# BaSrPb2S6 (I-42m): setting the lattice parameter c by pressure

Our goal here: a lattice parameter c of 11.51 Å for BaSrPb2S6 (I-42m), within 0.01 Å, by choosing the right pressure. All runs are done with PBEsol in VASP. You can pick from 0, 1, 2 and 3 GPa, and no other settings are possible for the runs.

The first run, at 0 GPa, gives 11.63 Å.
We know that pressure usually shortens the lattice parameters. With the current value too high, that points towards 2 GPa, and the run there gives 11.49 Å.
The runs at 0 GPa and 2 GPa bracket the target. We go to 1 GPa, between them, and get 11.56 Å.
The target of 11.51 Å lies between the results for the neighbouring settings 1 GPa and 2 GPa, but neither result is within the tolerance. The closer of the two is 2 GPa, with 11.49 Å. A straight line between the two results reaches 11.51 Å at about 1.7 GPa.